The question is at which strain along [010] under uniaxial stress the effective hole mass of Ge3SnO8 (Cmmm) reaches 1.518 mₑ, within 0.006 mₑ. Calculations with revPBE+D3(BJ) in CP2K answer it. These calculations start from structures relaxed with PBEsol. Values can be obtained at -2.4, -1.2, 0, +1.2 and +2.4 %, but not in between.

At -1.2 %, the first run gives 1.429 mₑ. The result is too low, but one run cannot show which way to move. A second run at +1.2 % gives 1.488 mₑ. A straight line through the last two runs reaches the target at about +2.4 %. The nearest setting available is +2.4 %. It gives 1.522 mₑ. This lies close enough to the target of 1.518 mₑ. The search stops after three runs.